Value of pressure giving a required band gap for Cs2SnCl6 (Fm-3m)

Which pressure gives Cs2SnCl6 (Fm-3m) a band gap of 3.13 eV, within 0.01 eV? This is determined with r2SCAN in the unnamed code. No settings other than 0, 0.5, 1 and 2 GPa are available for runs.

First run at 1 GPa: 3.09 eV. The result lies below the target, and a single run gives no direction. The run at 2 GPa gives 3.01 eV.

By a straight line through the last two runs, the target lies near 0.50 GPa. At 0.5 GPa, the nearest available setting, the result is 3.14 eV. This is within the tolerance. The search is complete after three runs.